Using HSE06 in VASP, runs at several settings of strain along [11-20] under uniaxial stress are made until the volume per atom of CuCSN (R3m) lies within 0.020 Å³ of 18.038 Å³. Results can be obtained for -1.6, -0.8, +0.8 and +1.6 %, and for no other settings.

Run one is made at −0.8 % and gives 17.870 Å³. Next step: +1.6 %, chosen because the value is too low and stretching a crystal usually gives it more volume. This run gives 18.123 Å³. The straight line through the last two points meets the target near +0.79 %. Next, then, is +0.8 %, with 18.052 Å³. Since this lies within the tolerance of the target value, no further runs are needed.